# Finding the biaxial strain in the (0001) plane that gives ZnTe (wurtzite) a desired mean nearest-neighbour distance

Suppose we need the mean nearest-neighbour distance of ZnTe (wurtzite) to be 2.640 Å, within 0.001 Å. Calculations with PBE+D3(BJ) in GPAW tell us which biaxial strain in the (0001) plane achieves this. Calculations are available only at the following settings: 0, +0.8, +1.6 and +2.4 %.

A first calculation at 0 % yields 2.628 Å. The value so far is too low. Since stretching a crystal usually moves its atoms apart, the next setting to try is +1.6 %, which gives 2.640 Å. The result lies within the tolerance of the target value, so no further runs are needed.